At which share of Mg replaced by Zn does the lattice parameter a of MgSiN2 (Pna2_1) reach 5.3140 Å, within 0.0020 Å? Calculations with PET-OMat-S in UPET 0.3.1 answer this. Runs are possible only at 0, 25, 50, 75 and 100 %.

The first run, at 25 %, gives 5.3043 Å.

This is below the target. To learn which way to go, a second run is made at 0 %. It gives 5.3138 Å. This lies within the tolerance. The search ends after two runs.